Question: at which biaxial strain in the (100) plane does the mean nearest-neighbour distance of NbAlRu2 (P4/mmm) reach 2.6391 Å, within 0.0008 Å? Calculations with PBEsol in GPAW are used to find out. Runs can be done only at -1.5, -1, -0.5 and 0 %.

At −1.5 % the result is 2.6284 Å.

So far the value is too low. Known from physics: stretching a crystal usually moves its atoms apart. Next run uses −1 % and gives 2.6336 Å.

Straight-line estimate: −0.47 %. The run at −0.5 %, nearest to it, yields 2.6391 Å.

Close enough to 2.6391 Å. Stopped after three runs.